Using HSE06 in VASP 6.6.1, I calculate the density of 13 crystals of space group P4/mmm that contain oxygen one by one until one comes to 3.8 g/cm³, within 0.2 g/cm³.

Below is the mean atomic mass of all candidates, known before the search.

| candidate | mean atomic mass (u) |
|---|---|
| Sr2HfTiO6 | 49.76 |
| Ba2HfTiO6 | 59.70 |
| LaYAl2O6 | 37.78 |
| Ca2HfTiO6 | 40.25 |
| ZrSnPb2O6 | 72.03 |
| Sr2NbAlO6 | 39.11 |
| LuMgNO | 57.32 |
| BaCaSn2O6 | 51.08 |
| KNaNb2O6 | 34.39 |
| Ca6SiGeO2 | 37.32 |
| KNaTa2O6 | 52.00 |
| Ba2ZrTiO6 | 50.97 |
| MgScNO | 24.82 |

Earlier results for crystals of space group P4/mmm that contain oxygen show that those with a higher mean atomic mass mostly have a higher density. I use this to choose the next candidate. My first calculation is for BaCaSn2O6, which gives 6.3 g/cm³. This is too high, so I take a crystal with a lower mean atomic mass next: KNaNb2O6, whose mean atomic mass is 34.39 u. It gives 4.6 g/cm³. The last two results, joined by a straight line, point to a mean atomic mass of about 26.54 u. I pick MgScNO, the nearest remaining candidate with 24.82 u, which gives 3.9 g/cm³. That fits 3.8 g/cm³ within the tolerance, and the search ends after three runs.